Using PBE+D3(BJ) in VASP 6.6.1, we searched for the pressure at which the Fermi velocity of HfTe2 (CdI2 type) came to 6.18 ×10⁵ m/s, within 0.07 ×10⁵ m/s. Runs were possible only at the settings 0, 2, 4, 6 and 8 GPa, so the calculations were limited to these values.

The first setting tried was 0 GPa, and the result was 5.11 ×10⁵ m/s. Since the first run had been at the end of the available settings and its value was too low, the remaining candidates all lay on one side. Running 2 GPa next gave 5.71 ×10⁵ m/s. A linear estimate based on the last two runs gave about 3.6 GPa. The run at the nearest available setting, 4 GPa, gave 6.14 ×10⁵ m/s. This result was close enough to the target of 6.18 ×10⁵ m/s, and the search was stopped after three runs.